We want to find the biaxial strain in the (001) plane at which B2SbAs (P-4m2) has a minimum direct gap of 1.01 eV, to within 0.01 eV, using PBE calculations in Quantum ESPRESSO 7.5. Calculations are available only at the following settings: -2, -1, 0, +1 and +2 %.

The search opens with a run at 0 %, which gives 0.94 eV. Being below the target, this result calls for a second run to find the trend. At -1 % we obtain 0.97 eV. From a linear estimate based on the last two runs, the target should be reached near -2.3 %. The closest setting we can use is -2 %, and it yields 1.01 eV. Since this agrees with 1.01 eV within the tolerance, the search is complete after three runs.